**The Debye temperature of crystals that contain oxygen: finding a suitable crystal**

Among 10 crystals that contain oxygen, we seek one whose Debye temperature is 432.1 K, to within 10.0 K. Each candidate is calculated in turn with MACE-MPA-0, using MACE 0.3.16. For all candidates, the mean atomic mass is known in advance. The values are as follows.

```
candidate	mean atomic mass (u)
La2AlBiO6 (R-3)	61
BaCaRu2O6 (P4/mmm)	48
GaInAu2O4 (C2/m)	80
Lu2Ti2O7 (Fd-3m)	51
Sr3HfSn2O9 (P4/mmm)	55
Ca3ZnO4 (Pm-3m)	31
CsLiBi2O6 (R3)	65
ScInO3 (R32)	42
RbLiBi2O6 (R3)	61
ZnHgC2O6 (R-3)	39
```

For crystals that contain oxygen, earlier results indicate that the Debye temperature is mostly lower where the mean atomic mass is higher. The choice of candidate is guided accordingly.

1. The first candidate is GaInAu2O4. Its Debye temperature comes out as 279.6 K.
2. This is too low, so a crystal with a lower mean atomic mass is taken next: La2AlBiO6, with a mean atomic mass of 61 u. It gives 313.4 K.
3. The value lies below the target, which points to a crystal with a lower mean atomic mass. For BaCaRu2O6, with 48 u, the result is 403.4 K.
4. A straight line through the last two results puts the target at a mean atomic mass of about 44 u. Of the remaining candidates, ScInO3 comes nearest (42 u), and it gives 506.7 K.

With these results in hand, the search ends without a match. Taken together with the rule that guided the search, the evidence places the wanted crystal's mean atomic mass between 42 u and 48 u, yet none of the untried candidates falls in that interval. The closest value found was that of BaCaRu2O6, at 403.4 K.